**Choosing the biaxial strain in the (0001) plane to tune the density of WMoSe4 (P-6m2)**

At which biaxial strain in the (0001) plane does the density of WMoSe4 (P-6m2) reach 8.29 g/cm³, within 0.02 g/cm³? Calculations with GFN1-xTB in tblite answer this. No setting other than -1.6, -0.8, 0, +0.8 and +1.6 % can be run.

Starting at 0 %, we obtain 8.52 g/cm³. The value so far is too high. Since stretching a crystal usually lowers its density, the next setting is +1.6 %, which gives 8.29 g/cm³. That is within tolerance, so no further run is needed. The search took two runs.